Among 16 crystals of space group Cmm2, the search looks for one whose mean nearest-neighbour distance comes to 2.68 Å, give or take 0.03 Å, calculating candidates one by one with PBEsol in VASP.

The table below lists the mean atomic mass of each candidate, which is already known.

| candidate | mean atomic mass (u) |
|---|---|
| HfSiGeSnO8 | 43.83 |
| Sc3In5N8 | 51.31 |
| ZrWGe2O8 | 45.69 |
| WSiGe2O8 | 40.43 |
| ZrSiGe2O8 | 32.71 |
| TaNbW2Si8 | 72.18 |
| Sc3Al3Ga2As8 | 59.66 |
| ZrTi2TaO8 | 41.32 |
| In2B2SbP3 | 58.24 |
| HfGe2SnO8 | 47.54 |
| Mg3Be3Cd2S8 | 36.33 |
| Ti2VWSe8 | 80.19 |
| Hg8Te3SeS4 | 137.17 |
| TaNbMo2 | 116.44 |
| W3Mo5 | 128.91 |
| RhWMo2O8 | 50.55 |

In earlier calculations on crystals of space group Cmm2, a higher mean atomic mass has mostly been accompanied by a larger mean nearest-neighbour distance, which gives the search a sensible direction.

The calculation begins with ZrWGe2O8 and returns 1.94 Å.

The value lies below the target. A higher mean atomic mass is needed, and TaNbMo2, with 116.44 u, gives 2.70 Å.

TaNbMo2 meets the target with 2.70 Å, after two runs.